This memo sets out a search among 13 crystals that contain aluminium for a band gap of 5.98 eV within 0.20 eV, calculating one candidate at a time with PBE+D3(BJ) in ABINIT. The geometries used here are those obtained from an earlier relaxation with PBEsol.

Each candidate's mean atomic mass is known in advance, as shown here.

```
candidate	structure	mean atomic mass (u)
Al2O3	R-3	20.39
GaAl3N4	P3m1	25.84
Al4SbAs2P	I-4	51.31
AlInAsP	I2_12_12_1	61.92
Al3InAs2P2	Fmm2	50.94
Al2Ga2B3As7	I-4m2	53.59
Al4SbAsP2	I-4	45.82
KAlTe2	I4/mcm	80.32
Al2AsP	P-4m2	39.96
AlGa3In2N6	P3m1	45.82
Ga3AlN4	P3m1	36.52
Al9Ga2InN12	P31m	27.72
LuAlO3	R3c	49.99
```

In crystals that contain aluminium, earlier calculations show the band gap tending to be smaller when the mean atomic mass is higher. Candidates are chosen with this in mind.

First candidate: Al4SbAsP2, giving a band gap of 1.19 eV. The value falls short of the target. We therefore moved to GaAl3N4, whose mean atomic mass is lower at 25.84 u, and obtained 3.38 eV. Next comes Al2O3, chosen for its lower mean atomic mass of 20.39 u because the last result was too low, and it yields 5.96 eV. That identifies the crystal sought. The search is complete after three runs.